### Finding a crystal with a given volume per atom among crystals of space group R3m

The aim was to find, among 10 crystals of space group R3m, one whose volume per atom is 12.07 Å³ to within 0.70 Å³, calculating candidates one after another with PBE in the unnamed plane-wave code. For each candidate the mean atomic mass was known beforehand, as the table shows.

```
candidate   mean atomic mass (u)
CaMg2HgTe4                 100.0
ZrHf2NbO8                   55.8
DyTlTeSe                   143.4
In2CS                       68.4
Ge4TeSe3                    81.9
MoSiC2                      37.0
ZnGaTlO4                    57.6
Zn2Hg2SeS3                  88.4
NbSi6C7                     24.7
ZnCdIN                      79.7
```

Among crystals of space group R3m, a higher mean atomic mass has mostly gone with a larger volume per atom in earlier results, and this guides which candidate to try.

1. The search began with DyTlTeSe, with a result of 32.35 Å³.
2. Since the result is too high, we chose ZnGaTlO4, whose mean atomic mass is lower at 57.6 u, and obtained 12.75 Å³.

This lies within the tolerance around the target of 12.07 Å³, so this crystal is the one sought, found after two runs.